Determination of the pressure at which CdF2 (fluorite) attains a specified shortest interatomic distance

For CdF2 (fluorite), the pressure is to be found at which the shortest interatomic distance equals 2.217 Å within 0.006 Å. Runs are made with PBEsol in the unnamed plane-wave code. No settings other than -1, 0, 4.5 and 22.5 GPa are available for runs.

Starting at 0 GPa, the calculation yields 2.331 Å. So far the value is too high. It is known that pressure usually brings the atoms closer together, and the search is therefore moved to 4.5 GPa, where 2.302 Å results. A straight line through the last two runs reaches the target at about 17.7 GPa. The nearest available setting, 22.5 GPa, gives 2.221 Å. The result agrees with the target, 2.217 Å, to within the tolerance. The search is therefore stopped.